Among 8 crystals of space group P6_3mc that contain tellurium, which one reaches a band gap of 1.75 eV, within 0.05 eV? Candidates are calculated one by one with HSE06@PBE in GPAW 26.7.0. For the structures themselves, a prior relaxation with PBE was used. The table lists the known mean atomic mass for each candidate.

```
candidate  mean atomic mass (u)
ZnCdTe2                     108
K6ZnTe4                      74
ZnCd2Te3                    112
Mg3Te2Se                     68
Mg3ZnTe4                     81
ZnTe                         96
K6HgTe4                      86
K6CdTe4                      78
```

To pick the next candidate, it helps that earlier results for crystals of space group P6_3mc that contain tellurium show the band gap mostly falling as the mean atomic mass rises: a higher mean atomic mass tends to mean a smaller band gap. The first candidate is Mg3ZnTe4, and its band gap comes out as 2.62 eV. To bring the value down, ZnCd2Te3 is next, as its mean atomic mass is higher (112 u). The result is 1.29 eV. Based on a straight line through the previous two results, a mean atomic mass of about 101 u should do it. That makes ZnTe (96 u) the best choice left, and it gives 1.91 eV. Since the result is above the target, I picked ZnCdTe2, with a higher mean atomic mass of 108 u, and got 1.38 eV. Unfortunately the search came up empty. What I have so far, combined with the rule used to pick candidates, says the wanted mean atomic mass lies between 96 u and 108 u. None of the untried candidates falls in that range. Closest was ZnTe, at 1.91 eV.